Which of the crystals of three elements has the wanted band gap

The task: find, among 15 crystals of three elements, a crystal whose band gap equals 1.2 eV to within 0.2 eV. r2SCANh calculations in VASP handle one candidate at a time. All structures were relaxed with PBEsol before these calculations.

We start from the known mean atomic mass of all candidates:

<table>
<tr><th>candidate</th><th>structure</th><th>mean atomic mass (u)</th></tr>
<tr><td>NaPF6</td><td>Fm-3m</td><td>20.99</td></tr>
<tr><td>CaZn2As2</td><td>P-3m1</td><td>64.14</td></tr>
<tr><td>GaInN2</td><td>P-4m2</td><td>53.14</td></tr>
<tr><td>K6Br3N</td><td>Fm-3m</td><td>48.83</td></tr>
<tr><td>K2HCl</td><td>P4/mmm</td><td>28.66</td></tr>
<tr><td>HfTiO4</td><td>I4_1/a</td><td>48.39</td></tr>
<tr><td>KLiS</td><td>P6_3/mmc</td><td>26.03</td></tr>
<tr><td>HfPbO3</td><td>cubic perovskite</td><td>86.74</td></tr>
<tr><td>TiAg4Se4</td><td>I-42m</td><td>88.36</td></tr>
<tr><td>Al4Sb3As</td><td>P-43m</td><td>68.52</td></tr>
<tr><td>ZnHgSe2</td><td>P3m1</td><td>105.98</td></tr>
<tr><td>CsLiS</td><td>P6_3/mmc</td><td>57.30</td></tr>
<tr><td>LaInO3</td><td>R-3c</td><td>60.35</td></tr>
<tr><td>NaCoO2</td><td>R-3m</td><td>28.48</td></tr>
<tr><td>Cu2AuI3</td><td>P3m1</td><td>117.46</td></tr>
</table>

To choose candidates, we use a trend from earlier results: among crystals of three elements, a higher mean atomic mass mostly comes with a smaller band gap.

1. The first candidate is NaCoO2, and its band gap comes out as 3.2 eV.
2. Since the value is too high, we choose GaInN2, with a higher mean atomic mass of 53.14 u, and obtain 1.3 eV.

This meets the target 1.2 eV, so this crystal is the one we look for. The search ends after two runs.